At which thickness of a film with (001) faces does the mean nearest-neighbour distance of NiCu (C2/m) come to 2.4614 Å, within 0.0007 Å? We settle this by calculations with PET-OMat-S in UPET 0.3.1. Calculations are available only at the following settings: 4.2, 8.5, 12.7 and 17 Å.

The first run, at 17 Å, gives 2.4637 Å. Starting at the limit of the range, the first run gave too high a value. The remaining settings all lie on one side of it. Of these, 8.5 Å comes next. Its run gives 2.4573 Å. The target lies between the results at 8.5 Å and 17 Å, so we try 12.7 Å, which lies between them. It gives 2.4617 Å. This is close enough to 2.4614 Å to end the search, which took three runs in total.